### Finding a crystal with a given electron affinity among films with (11-20) faces

The search covers 14 films with (11-20) faces, with the goal of an electron affinity of 4.36 eV within 0.06 eV. One candidate at a time is calculated with PBE, run in VASP 6.6.1. The band gap of each candidate is already known from earlier calculations and is listed in the table below.

```
candidate         crystal structure    film  band gap (eV)
Ga2SbAs(11-20)                 P3m1   4.2 Å            1.5
In3SbAsP(11-20)                P3m1   6.6 Å            0.6
Al3In2Sb5(11-20)                R3m   6.8 Å            0.2
NaYF4(11-20)                   R-3m   3.9 Å            6.6
In2PN(11-20)                   P3m1   9.7 Å            0.3
TlSbTe2(11-20)                 R-3m   9.0 Å            0.9
Cd5Se4S(11-20)                  R3m   8.7 Å            1.4
MgCdSeS(11-20)                 P3m1   8.4 Å            2.1
Na6BiSb(11-20)                P-6m2  10.9 Å            0.3
AlB3N4(11-20)                  P3m1   5.4 Å            2.4
B2PN(11-20)                     R3m   8.7 Å            0.3
Cd2TeSe(11-20)                  R3m   4.5 Å            1.9
In3As2P(11-20)                 P3m1   4.3 Å            1.6
Al2CS(11-20)                   R-3m   6.4 Å            0.5
```

Earlier results for films with (11-20) faces show that those with a larger band gap mostly have a smaller electron affinity. This trend guides the choice of the next candidate. The first candidate is Al3In2Sb5(11-20), and its electron affinity comes out as 4.60 eV. The result lies above the target, so the next choice is In3SbAsP(11-20), with a larger band gap of 0.6 eV. This gives 4.36 eV. The result falls within the tolerance, so this crystal is the one sought, found after two runs.